## Transverse strain of Co3Rh (Pmm2) as a function of strain along [001] under uniaxial stress

The question is what strain along [001] under uniaxial stress brings the transverse strain of Co3Rh (Pmm2) to -0.4 %, give or take 0.1 %. It is settled by PBE calculations in VASP. Calculations are limited to -3, -1.5, +1.5 and +3 %.

The first run, at -3 %, gives 0.9 %.
So far the result is too high. It is known that a crystal that is stretched in one direction usually shrinks across it. The search therefore moves to +1.5 %, which gives -0.4 %.
That is within the tolerance, so the search ends here.